Which of 9 crystals of space group P3m1 that contain antimony has an effective electron mass of 0.08 mₑ, within 0.01 mₑ? The effective electron mass is calculated with r2SCAN in VASP, one candidate at a time. The calculations start from structures already relaxed with PBEsol. The following values of minimum direct gap for the candidates come from earlier calculations.

```
candidate   minimum direct gap (eV)
AlB2Sb2As                       1.5
Mg2SbCl                         1.4
Sr2SbCl                         1.6
AlGa2Sb2As                      0.6
Al3Sb2As                        0.8
InBSbP                          0.7
AlInSbP                         0.4
AgSbSO                          1.7
InAlSb2                         0.9
```

Earlier results for crystals of space group P3m1 that contain antimony show that those with a larger minimum direct gap mostly have a larger effective electron mass, and this guides the choice.

First up is AlB2Sb2As, with a result of 0.33 mₑ.

Since the value is too high, InAlSb2 follows, with its smaller minimum direct gap of 0.9 eV. The result is 0.08 mₑ.

That meets the target: InAlSb2, with 0.08 mₑ, found in two runs.